### Finding the biaxial strain in the (001) plane at which SrNiAgAs2 (I-4m2) reaches a target density

In this protocol the biaxial strain in the (001) plane is varied until the density of SrNiAgAs2 (I-4m2), calculated with PBEsol in the unnamed code, matches 6.89 g/cm³ within 0.01 g/cm³. Only the settings -1, 0, +1 and +2 % are admissible in the runs, which means that the search proceeds over these values alone.

We begin at 0 %, where the calculation yields 7.01 g/cm³. As the current result is too high and stretching a crystal usually lowers its density, the search continues on the side this indicates, with +2 %. That run gives 6.89 g/cm³. The target of 6.89 g/cm³ is thus met within the tolerance, which concludes the search.